Tuning the mean nearest-neighbour distance of Ga3Pd7 (C2/m) by adjusting the biaxial strain in the (001) plane

We want to find the biaxial strain in the (001) plane at which Ga3Pd7 (C2/m) has a mean nearest-neighbour distance of 2.510 Å, allowing a tolerance of 0.002 Å. The calculations use r2SCAN in VASP 6.6.1. The available settings for this search are -3, -2, -1 and 0 %, so the answer has to be taken from these alone.

We begin at 0 %, which yields 2.540 Å. Because stretching a crystal usually moves its atoms apart, a result that is too high tells us which side of the range to try next. We therefore choose -1 % and obtain 2.527 Å. From a straight line through the latest two values, the target falls at roughly -2.3 %. Running the nearest setting, -2 %, gives 2.511 Å. This is within the tolerance of the target, so the search ends here.